Using PBE in VASP, we calculate the volume per atom of Nb4Pd3P8 (P-4m2) at several values of the pressure until it reaches 14.673 Å³, within 0.050 Å³. Here the available settings are 0, 3, 6, 9 and 12 GPa, and results exist for no others.

A first calculation at 0 GPa yields 15.395 Å³. We know that pressure lowers the volume per atom. With the value so far too high, this tells us to continue with 3 GPa, and that run yields 15.120 Å³. Taking the last two runs as points on a straight line puts the target at roughly 7.9 GPa. Running at 9 GPa, as near to that as the settings allow, gives 14.640 Å³. The result agrees with 14.673 Å³ to within the tolerance, and no further runs are needed.